Using r2SCAN+D3(BJ) in VASP 6.6.1, we look for the share of K replaced by Rb that gives K2SeBr3Cl3 (R-3m) a density of 3.572 g/cm³, within 0.020 g/cm³. We are restricted to the settings 0, 25, 50, 75 and 100 %, since these are the only ones for which calculations can be run.

The first run, at 50 %, gives 3.458 g/cm³. Since the value is too low and a single run gives no direction, a further run follows at 25 %. It gives 3.348 g/cm³. Drawing a straight line through the last two results, we expect the target at about 76 %. The closest setting we can use is 75 %. It gives 3.567 g/cm³. With this result inside the tolerance, the search is complete. It took three runs.

Taken together, the runs just described form the sequence shown in the table below.

| share replaced (%) | density (g/cm³) |
|---|---|
| 50 | 3.458 |
| 25 | 3.348 |
| 75 | 3.567 |